### Locating a wanted substitution energy among gallium-doped crystals that contain carbon

Here the question is which of 10 gallium-doped crystals that contain carbon reaches a substitution energy of −0.6 eV, within 0.1 eV. We answer it by calculating one candidate after another with PET-OMat-S+D3(BJ) in UPET. The following table reports the change in volume per atom of each candidate as known from earlier calculations.

| candidate | crystal structure | defect | change in volume (%) |
|---|---|---|---|
| SiPbC2 | P3m1 | Ga-doped, cell of 36 atoms | 0.94 |
| HfSiC2 | P3m1 | Ga-doped, cell of 36 atoms | 1.05 |
| Si4SnC5 | R3m | Ga-doped, cell of 40 atoms | −1.52 |
| Si3SnC4 | P3m1 | Ga-doped, +1.5% biaxial strain in the (0001) plane, cell of 32 atoms | −0.63 |
| Si5SnC6 | R3 | Ga-doped, cell of 48 atoms | −0.92 |
| C | diamond | Ga-doped, cell of 54 atoms | 3.28 |
| Al2CS | P3m1 | Ga-doped, cell of 36 atoms | 0.15 |
| SiC | Imm2 | Ga-doped, −3% biaxial strain in the (110) plane, cell of 32 atoms | 0.76 |
| ZnCN2 | I-42d | Ga-doped, cell of 48 atoms | −0.10 |
| GeSiC2 | P-6m2 | Ga-doped, cell of 36 atoms | −0.25 |

Earlier results for gallium-doped crystals that contain carbon show that those with a larger change in volume per atom mostly have a higher substitution energy, and this guides the choice of the next candidate.

1. For the first candidate, Ga-doped C, the calculation gives 7.9 eV.
2. Since the value is too high, the search moves to Ga-doped Si5SnC6, whose change in volume per atom is smaller at −0.92 %. Its result is −0.6 eV.

This crystal fits the target of −0.6 eV, and the search concludes after two runs in total.